Out of 11 crystals of space group R3m that contain selenium, the search looks for one with a volume per atom of 29.9 Å³ ± 0.2 Å³. Each candidate is calculated in turn with PBE+D4 in CP2K. The mean atomic mass, known for all candidates, is given in the table below.

```
candidate  mean atomic mass (u)
Cd5Te4Se                  115.1
GaTlTeSe                  120.2
BiSe3                     111.5
BiSbSe3                   113.5
Sb2Te2Se                  115.5
InSbSe3                    94.7
In4TeSeS2                  91.2
InSe                       96.9
GaSe                       74.3
CuSbSeO                    70.1
GaInTeSe                   97.8
```

Among crystals of space group R3m that contain selenium, a higher mean atomic mass has mostly gone with a larger volume per atom in earlier results, and the search uses this as a guide. The first calculation, for BiSe3, yields 25.2 Å³. This result is too low. A crystal with a higher mean atomic mass is therefore next. This is GaTlTeSe, with a mean atomic mass of 120.2 u. It gives 29.9 Å³. This value lies within the tolerance, which identifies the crystal sought. The search stops after two runs.